# Screening crystals that contain phosphorus for a set value of effective hole mass

Using PBEsol in SIESTA, we calculate the effective hole mass of 10 crystals that contain phosphorus one by one until one reaches 1.12 mₑ within 0.04 mₑ. The band gap of each candidate is known from earlier calculations:

```
candidate   structure  band gap (eV)
AlIn3P4            Cm            1.2
Li4HgP2          R-3m            0.5
Li3PS4         Pmn2_1            2.7
Al6P5N           C222            1.0
B5As4P            R3m            1.1
Ga6As5P          P3m1            0.6
Li16Nb2P8O        R-3            1.8
Al3As2P          P3m1            1.3
Cd2SiSnP4         I-4            1.2
Li2Zn2SbP       P-4m2            0.4
```

Earlier results for crystals that contain phosphorus show that those with a larger band gap mostly have a larger effective hole mass. This guides the choice. Run 1, Al3As2P: 0.27 mₑ. The result is below the target, so the next candidate has a larger band gap. Li3PS4, at 2.7 eV, gives 1.39 mₑ. Since the value is too high, we pick Li16Nb2P8O, whose band gap is smaller at 1.8 eV. The result is 1.12 mₑ. This is the crystal that was looked for, and the search ends.